We look among 11 crystals of space group P3m1 for one with a maximum atomic spin moment of 1.93 μB, within 0.20 μB. The maximum atomic spin moment is calculated with PBE in CP2K, one candidate after another. As a starting point, earlier calculations supply the volume per atom of each candidate, summarised below.

| candidate | volume per atom (Å³) |
|---|---|
| Mn2TeSe | 29.6 |
| ZnCoO2 | 12.3 |
| MnCdS2 | 24.2 |
| TiCo6Si3Ge3 | 12.4 |
| Mn2TeO | 20.0 |
| BaSrMnSnO6 | 15.6 |
| MnFePd | 14.1 |
| LaTiBi2O6 | 15.0 |
| VMoN2 | 9.4 |
| LaLu2TiO6 | 13.2 |
| MnCdSe2 | 28.0 |

Among crystals of space group P3m1, a larger volume per atom mostly goes with a larger maximum atomic spin moment, as earlier results show. This tells us which candidates to try first.

We begin with Mn2TeSe, whose maximum atomic spin moment comes out at 4.89 μB. We are above the target, so a crystal with a smaller volume per atom comes next. For BaSrMnSnO6, with 15.6 Å³, the value is 2.92 μB. To bring the value down, the next candidate is ZnCoO2, with a smaller volume per atom, namely 12.3 Å³. Its result is 2.65 μB. The result lies above the target, and we therefore turn to a crystal with a smaller volume per atom: VMoN2, whose volume per atom is 9.4 Å³. It gives 0.00 μB. The search ends here without a match. Taken together, the results so far and the rule that guided the search place the wanted crystal at a volume per atom between 9.4 Å³ and 12.3 Å³. However, none of the candidates still untried falls in that interval. The nearest result came from ZnCoO2, with 2.65 μB.